### Finding the pressure that gives KLaO2 (R-3m) a chosen band gap

The pressure is adjusted until the band gap of KLaO2 (R-3m) lies within 0.010 eV of 3.479 eV. Each run uses PBEsol as implemented in FLEUR MaX-R8.1. Each calculation must use one of the settings 0, 2.5, 5 and 7.5 GPa. Settings outside this list are not available.

The initial setting is 0 GPa. It gives 3.746 eV. The first run was made at an extreme setting. Its result was too high. This left only the settings on one side as candidates. The next choice was 2.5 GPa, which gave 3.655 eV. Following a straight line through the two latest results, the target should lie near 7.3 GPa. The run is made at 7.5 GPa and yields 3.476 eV. The target was 3.479 eV, and this result lies within the tolerance. The search therefore ends.